**Which of the crystals that contain silicon has the band gap we are after?**

In this exercise, we search 15 crystals that contain silicon for one with a band gap of 2.55 eV, to within 0.20 eV. Each candidate is calculated separately with PBEsol+D3 in GPAW. All calculations start from structures relaxed beforehand with PBEsol.

The following table gives the known mean atomic mass for each candidate.

```json
[
  {"candidate": "Cu3Si", "structure": "P-6m2", "mean atomic mass (u)": 54.68},
  {"candidate": "Si5C", "structure": "I-4m2", "mean atomic mass (u)": 25.41},
  {"candidate": "SiGe5N8", "structure": "R-3m", "mean atomic mass (u)": 35.95},
  {"candidate": "Si3N4", "structure": "P6_3/m", "mean atomic mass (u)": 20.04},
  {"candidate": "SiGe5N8", "structure": "Pm", "mean atomic mass (u)": 35.95},
  {"candidate": "SnSiO4", "structure": "P2_1", "mean atomic mass (u)": 35.13},
  {"candidate": "Ba3SrSi8", "structure": "Cmmm", "mean atomic mass (u)": 60.36},
  {"candidate": "Si2GeSnC2", "structure": "Cm", "mean atomic mass (u)": 45.26},
  {"candidate": "Mg2SiO4", "structure": "P-3m1", "mean atomic mass (u)": 20.10},
  {"candidate": "Si3GeSnC3", "structure": "P3m1", "mean atomic mass (u)": 38.95},
  {"candidate": "Cd4SiSnO8", "structure": "P2/m", "mean atomic mass (u)": 51.74},
  {"candidate": "SiGeO4", "structure": "P2_12_12", "mean atomic mass (u)": 27.45},
  {"candidate": "Cd2SiO4", "structure": "Pbam", "mean atomic mass (u)": 45.27},
  {"candidate": "ZnSiO3", "structure": "R32", "mean atomic mass (u)": 28.29},
  {"candidate": "ZnGa6SiN8", "structure": "Pm", "mean atomic mass (u)": 38.99}
]
```

To choose the next candidate, we use a trend seen in earlier results for crystals that contain silicon: those with a higher mean atomic mass mostly have a smaller band gap.

1. We start with Si3GeSnC3. Its band gap is 0.00 eV.
2. The value is too low, so we choose Si3N4, which has a lower mean atomic mass of 20.04 u. The calculation gives 4.07 eV.
3. The last two results, joined by a straight line, point to a mean atomic mass of about 27.10 u. Among those left, SiGeO4 is closest at 27.45 u. It gives 3.31 eV.
4. Drawing a straight line through the last two points, we expect the target at a mean atomic mass of about 34.86 u. We pick SnSiO4, whose mean atomic mass of 35.13 u is nearest, and get 2.44 eV.

We are within the tolerance now, so the search stops here with this crystal after four runs.